It is to be determined at which biaxial strain in the (111) plane the density of CdTe (rock salt) reaches 7.24 g/cm³, within 0.01 g/cm³. This is answered by calculations with r2SCAN in GPAW. No setting other than -1.5, -0.75, 0, +0.75 and +1.5 % can be used in a run.

Starting at 0 %, the first result is 7.13 g/cm³.

The next setting is -1.5 %, since the value so far is too low and stretching a crystal usually lowers its density. The run with -1.5 % returns 7.24 g/cm³.

The search therefore ends, the target of 7.24 g/cm³ having been reached within the tolerance after two runs.